The aim here is to find the biaxial strain in the (001) plane at which CoNi2PtSi4 (Pm) has a volume per atom of 12.20 Å³, within 0.03 Å³. The volume per atom was calculated with PBEsol in VASP. The setting can take only the values -2, -1, 0, +1 and +2 %, and no other values were available for the calculations.

We started at +2 %, which gives 12.73 Å³. At this point the value is too high. It is known that stretching a crystal usually gives it more volume. Following this, we chose 0 %, which gives 12.48 Å³. The linear estimate based on the last two runs is about -2.2 %. At -2 %, the nearest setting available, the result is 12.22 Å³. This is within the tolerance, so the search is complete.